How the strain along [110] under uniaxial stress must be set to reach the wanted density in Ba2Tl2CuO6 (I4/mmm)

Find the strain along [110] under uniaxial stress that brings the density of Ba2Tl2CuO6 (I4/mmm) to 7.689 g/cm³ within 0.010 g/cm³. Calculations use PBE in the unnamed code. We may carry out runs at 0, +1.5, +3 and +4.5 % and at no intermediate or additional settings.

A first calculation at 0 % yields 7.708 g/cm³. At present the value is too high. It is known that stretching a crystal usually lowers its density, so the search moves to +3 %. This gives 7.602 g/cm³. The results at 0 % and +3 % bracket the target. At +1.5 %, between them, we obtain 7.656 g/cm³. The search ends without a match. Settings 0 % and +1.5 % sit next to each other and bracket 7.689 g/cm³, but both miss the tolerance. Of the two, 0 % comes closest with 7.708 g/cm³. Interpolating linearly gives an estimate of about +0.5 % for the target.